# Finding the biaxial strain in the (111) plane that gives CaS (rock salt) the wanted volume per atom

This part looks for the biaxial strain in the (111) plane that gives CaS (rock salt) a volume per atom of 23.09 Å³, within 0.05 Å³. All runs use PET-OMat-S in UPET. The workflow supports runs at -1.6, -0.8, 0, +0.8 and +1.6 % and at no other settings.

The starting point is 0 %, with a result of 23.35 Å³. So far the result is too high. We know that stretching a crystal usually gives it more volume, and that points the search toward -0.8 %. The run with -0.8 % gave 23.10 Å³. That is inside the tolerance for a target of 23.09 Å³, so we stop after two runs.